### Finding a crystal with a set density among crystals of space group P6_3/mmc that contain oxygen

We have 13 crystals of space group P6_3/mmc that contain oxygen and want one with a density of 6.2 g/cm³, allowing 0.3 g/cm³. Calculations with PET-MAD-S 1.6 in UPET 0.3.1 are made for one candidate at a time. We start from the mean atomic mass of the candidates, known in advance and given in the following table.

```
candidate  mean atomic mass (u)
MgO                       20.15
GaAuO2                    74.67
GaInO3                    46.51
AlCuO2                    30.63
YAlO3                     32.78
AuPbO2                   109.04
Mg2In2O5                  39.80
NaNbO2                    36.97
ScAuO2                    68.48
NaInO2                    42.45
GaCuO2                    41.32
LuYO3                     62.37
GeO2                      34.88
```

A useful guide comes from earlier results for crystals of space group P6_3/mmc that contain oxygen. Those with a higher mean atomic mass mostly have a higher density, so we pick candidates with this in mind.

The search opens with AlCuO2. Its density is 5.1 g/cm³.

We fall short of the target, so the next candidate is GaCuO2, with a higher mean atomic mass of 41.32 u. Its result is 6.3 g/cm³.

This value is within the tolerance, so this crystal is the one we wanted.